### Determination of the biaxial strain in the (001) plane at which YAl3O6 (C2/m) attains a specified density

A value of the biaxial strain in the (001) plane is sought for which YAl3O6 (C2/m) has a density of 4.010 g/cm³, within 0.010 g/cm³. The density is calculated with PET-OMAD-S using UPET. Only the settings -3.6, -2.4, -1.2 and 0 % can be used for runs.

At -1.2 %, a value of 3.939 g/cm³ is obtained. Because stretching a crystal usually lowers its density, a value that is too low indicates on which side the search should continue. Accordingly, -3.6 % is tried next, and 4.068 g/cm³ is obtained.

On a straight line through the last two results the target lies near -2.5 %. This is approximated by -2.4 %, which gives 4.004 g/cm³. The target of 4.010 g/cm³ is thus reached within the tolerance, and the search ends here.

A complete record of the runs, arranged in the order of execution, is given in the table below.

```
strain (%)  density (g/cm³)
-1.2                  3.939
-3.6                  4.068
-2.4                  4.004
```